Finding the biaxial strain in the (100) plane that gives Ti2CN (Pmm2) the wanted density

For Ti2CN (Pmm2), the biaxial strain in the (100) plane is varied until the density is 4.90 g/cm³ within 0.01 g/cm³. Each run is a PBE calculation in ABINIT. Possible settings: -1.2, 0, +1.2 and +2.4 % only.

A first calculation at +2.4 % yields 4.72 g/cm³.

Current result too low, and stretching a crystal usually lowers its density, so the search moves to 0 %. Result: 4.90 g/cm³. Target reached within the tolerance after two runs, so no further runs are needed.